### Finding a crystal with a given longitudinal speed of sound among crystals of space group P3m1

This search covers 13 crystals of space group P3m1. The target longitudinal speed of sound is 7.364 km/s, with a tolerance of 0.200 km/s. One candidate at a time is calculated with r2SCAN, using the unnamed code.

For every candidate, the mean atomic mass is known beforehand. The following table gives it.

```
candidate  mean atomic mass (u)
GeSnPb4                   170.0
AlRh                       64.9
TaNbGe                    115.5
NbVC                       52.0
ZnBeTeSe                   70.2
Hg4SeS3                   122.2
TiSiC2                     25.0
TaNbSi                    100.6
Be2CdHgS4                  57.4
Ge11Pb                     83.8
TiAlAg                     60.9
TaNbC                      95.3
Zn5CdTe5S                  92.4
```

Within crystals of space group P3m1, crystals with a higher mean atomic mass mostly show a lower longitudinal speed of sound. This comes from earlier results. It guides which candidate we try.

1. First, Ge11Pb is calculated. Its longitudinal speed of sound is 4.608 km/s.
2. This is below the target. A lower mean atomic mass should help. TiSiC2 has a mean atomic mass of 25.0 u, and its result is 9.310 km/s.
3. A straight line through the last two results puts the target at a mean atomic mass of about 49.3 u. Among the remaining candidates, NbVC comes nearest, at 52.0 u. It gives 7.233 km/s.

This value is close enough to 7.364 km/s. The search is complete after three runs.